# A search over pressure for a given mean nearest-neighbour distance in Tl3AsS3 (R3m)

We want to find the pressure at which Tl3AsS3 (R3m) has a mean nearest-neighbour distance of 2.602 Å, within 0.002 Å. The runs are done with PBE, using CP2K 2026.2. The calculations are limited to a fixed set of settings, namely 0, 2, 4 and 6 GPa, and no values in between are available.

At 0 GPa, the starting point, the result is 2.633 Å.
The value so far is too high. Since pressure usually brings the atoms closer together, the next setting should lie on the side this indicates, and so we take 2 GPa, which gives 2.618 Å.
The straight line through the two most recent results crosses the target close to 4.1 GPa. So we run at 4 GPa, the nearest setting, and get 2.601 Å.
That meets the tolerance, and we can stop after three runs.

For reference, all of these runs are collected here in the order they were carried out.

```
pressure (GPa)  mean nearest-neighbour distance (Å)
0                                             2.633
2                                             2.618
4                                             2.601
```